The task is to find the pressure that gives CuPd2Sn (P4/mmm) a mean nearest-neighbour distance of 2.7431 Å, to within 0.0010 Å. The mean nearest-neighbour distance is calculated with PBEsol in the unnamed plane-wave code. Calculations can be run only at the settings 0, 2, 4 and 6 GPa.

The search starts at 0 GPa, where the value is 2.7535 Å.

At this stage the value is too high. Because pressure usually brings the atoms closer together, the search moves to 4 GPa. The result is 2.7334 Å.

The last two runs define a straight line. It meets the target at roughly 2.1 GPa, so the next run is at 2 GPa. The value is 2.7431 Å.

The tolerance is satisfied. The search therefore ends.